Runs with PBE in VASP 6.6.1 determine at which biaxial strain in the (11-20) plane the density of TiMo3N4 (P-6m2) comes to 7.880 g/cm³, within 0.020 g/cm³. Only the settings 0, +1, +2 and +3 % are accessible to the calculations.

Starting at 0 %, the result is 8.118 g/cm³.

The result so far is too high. The search continues on the side indicated by the fact that stretching a crystal usually lowers its density, with +2 % giving 7.891 g/cm³.

This is within tolerance of the target, 7.880 g/cm³, and the search ends after two runs.